Matching a target band gap within crystals that contain antimony

The question is which of 11 crystals that contain antimony has a band gap of 0.693 eV, within 0.050 eV. The band gap is calculated with rev-vdW-DF2 in CP2K, one candidate at a time. Before these calculations, each structure was relaxed with PBEsol.

The candidates are listed below together with their known mean atomic mass.

| candidate | mean atomic mass (u) |
|---|---|
| Al2SbAs (P3m1) | 62.66 |
| Li3Sb (P6_3/mmc) | 35.65 |
| AlSb (I-4m2) | 74.37 |
| Ga5Sb2AsP2 (Cm) | 72.90 |
| AlIn2SbAs2 (Imm2) | 88.04 |
| Al2Ga2SbAs2P (Cm) | 62.00 |
| Bi2Sb (C2/m) | 179.91 |
| K2Mg2SbP (Imma) | 46.59 |
| La4SbAs3 (Pm-3m) | 112.77 |
| InAu3BiSb (P2_1/m) | 172.75 |
| K4Mg4Sb3P (I4mm) | 54.16 |

Within crystals that contain antimony, previous results suggest that a higher mean atomic mass usually comes with a smaller band gap, so the mean atomic mass serves as a guide. The first candidate is K4Mg4Sb3P, with a calculated band gap of 1.175 eV. To bring the result down, a crystal with a higher mean atomic mass is needed, and La4SbAs3, with a mean atomic mass of 112.77 u, gives 0.000 eV. A linear estimate through the previous two points places the target at a mean atomic mass near 78.20 u. Of the untried candidates, AlSb with 74.37 u lies closest and comes out at 0.000 eV. The value is too low, which points to a lower mean atomic mass. The next choice, Al2Ga2SbAs2P at 62.00 u, yields 0.501 eV. After four runs, the closest result remains that of Al2Ga2SbAs2P, at 0.501 eV. The search rule and the values obtained so far indicate that the wanted crystal has a mean atomic mass between 54.16 u and 62.00 u, and as no untried candidate lies in that range, the search ends without a match.